Among 14 crystals of three elements, we search for one whose estimated Vickers hardness is 3.21 GPa within 0.20 GPa. The candidates are calculated one by one with MACE-MPA-0, using MACE. From earlier calculations, the volume per atom of each candidate is already known. The values are listed below.

| candidate | volume per atom (Å³) |
|---|---|
| Al5SbAs4 (Cm) | 24.4 |
| SiGe2Sn (P-4m2) | 25.0 |
| Al8AsP7 (R3) | 19.6 |
| Al4As3P (Pmm2) | 22.7 |
| Ga2In5As7 (R3m) | 28.1 |
| SiGe3Sn2 (P3m1) | 26.4 |
| Ga3In2N5 (R3m) | 13.4 |
| AlGa2N3 (P3m1) | 11.3 |
| Ga5As4P (R3m) | 23.1 |
| GaInN2 (P3m1) | 13.8 |
| AlIn5P6 (Cm) | 25.6 |
| Si3Ge3Sn2 (Cm) | 24.7 |
| Ge2SnN4 (P2_1/m) | 14.1 |
| Si5Ge6Sn (Cm) | 22.8 |

In crystals of three elements, as earlier results show, the estimated Vickers hardness mostly decreases as the volume per atom becomes larger. This served as our guide in the search.

1. The first candidate is GaInN2, and its estimated Vickers hardness comes out as 9.37 GPa.
2. Too high, so we move to a larger volume per atom. The candidate Al5SbAs4 has 24.4 Å³ and gives 4.84 GPa.
3. Since the value is too high, the next choice is SiGe3Sn2, with a larger volume per atom of 26.4 Å³. Its result is 3.44 GPa.
4. To bring the value down, we take Ga2In5As7, which has a larger volume per atom (28.1 Å³). This gives 3.31 GPa.

This crystal is the one the search was after. Finding it took four runs in total.